Which of 12 films that contain oxygen has an electron affinity of 4.259 eV, within 0.100 eV? The electron affinity is calculated with PBEsol in Quantum ESPRESSO for one candidate at a time.

Earlier calculations give the band gap of each candidate, listed in the following table.

| candidate | crystal structure | film | band gap (eV) |
|---|---|---|---|
| YZnPO(11-20) | R-3m | 5.8 Å | 1.189 |
| AuBiO3(010) | Ama2 | 19.8 Å | 0.705 |
| Zr2N2O(001) | Pnma | 16.8 Å | 0.801 |
| SrNiO3(10-10) | P6_3mc | 18.5 Å | 1.093 |
| K2Ge2Pb2O7(10-10) | P-3 | 10.0 Å | 2.478 |
| HfCdAs2O8(100) | I-4m2 | 10.3 Å | 2.578 |
| Cu2O(111) | Pn-3m | 7.4 Å | 0.627 |
| LaYO3(010) | P2_1/m | 3.8 Å | 3.226 |
| MgZn2CdO4(010) | Cm | 8.3 Å | 1.326 |
| MgSiO3(001) | C2/m | 22.1 Å | 2.845 |
| MgScGaO4(11-20) | R3m | 4.9 Å | 3.082 |
| HfO2(001) | – | 8 Å, O at the surface | 4.263 |

Within films that contain oxygen, earlier results link a larger band gap to a smaller value of electron affinity in most cases. The candidates are chosen accordingly.

The calculation for MgScGaO4(11-20), taken first, yields 2.555 eV. To raise the value, the next candidate is YZnPO(11-20), with a smaller band gap of 1.189 eV. Its result is 3.130 eV. The result lies below the target. The search therefore moves to Cu2O(111), whose band gap is smaller at 0.627 eV, and obtains 4.257 eV. This crystal matches the target 4.259 eV, so the search stops here after three runs.